The aim is to identify the biaxial strain in the (001) plane for which ZrO2 (I4_1/amd) exhibits a band gap of 5.721 eV within 0.030 eV. The calculations employ HSE06@PBE as implemented in GPAW. Prior to these calculations, all structures had been relaxed using PBEsol. The available runs are restricted to settings of -1.5, 0, +1.5 and +3 %.

The first run, at 0 %, gives 5.890 eV.

The result exceeds the target. As the direction of the dependence is not yet known, a further run at −1.5 % is performed, yielding 6.094 eV.

A linear estimate from the last two runs gives about +1.2 %. The nearest setting that can be used is +1.5 %, yielding 5.718 eV.

The value thus meets the target of 5.721 eV within the stated tolerance, and the search ends here after three runs.